The task is to find a crystal with a longitudinal speed of sound of 3.896 km/s, within 0.200 km/s. There are 14 crystals of three elements to choose from. We calculate them one by one with SevenNet-l3i5 in SevenNet 0.13.0. For each candidate, earlier calculations provide the mean nearest-neighbour distance. The following table collects them.

```
candidate  structure  mean nearest-neighbour distance (Å)
Al2CO            R3m                                1.927
LaSc2S3         Immm                                2.630
ZrGe5N8         R-3m                                1.963
ZrMoS8          P422                                2.248
Fe2NiIr         P2/m                                2.561
YInCu2       Heusler                                2.879
B4AsP3          Amm2                                1.979
Zr2MoN3         Immm                                2.234
Ca2Ti2O5      P4/mmm                                2.106
RuBiO3           R3c                                2.129
Pt4SiGe       Pmc2_1                                2.454
Ga6PN5            Cm                                1.996
TiNb2N3        P-3m1                                2.178
TaNbN2        P4/mmm                                2.216
```

We choose the next candidate with a rule from earlier results. For crystals of three elements, the longitudinal speed of sound is mostly lower when the mean nearest-neighbour distance is larger. The search begins with TiNb2N3, which gives 7.358 km/s. The value is above the target. Next comes YInCu2, whose mean nearest-neighbour distance is larger at 2.879 Å. The result is 3.998 km/s. This is the crystal we want. It took two runs to find it.